At which share of S replaced by Te does the volume per atom of CdHgSeS (R3m) come to 30.23 Å³, within 0.20 Å³? This was answered with PET-OMAD-S calculations in UPET 0.3.1. Runs were possible only at 0, 25, 50, 75 and 100 %.

The search started at 100 %, which gave 31.47 Å³.

An initial value above the target, obtained at the limit of the range, left settings on only one side to try. Next was 50 %: 29.00 Å³.

A linear estimate from the last two runs put the target near 75 %. The run at 75 %, the closest setting available, gave 30.23 Å³.

The tolerance was met at this point, and the search for 30.23 Å³ was complete.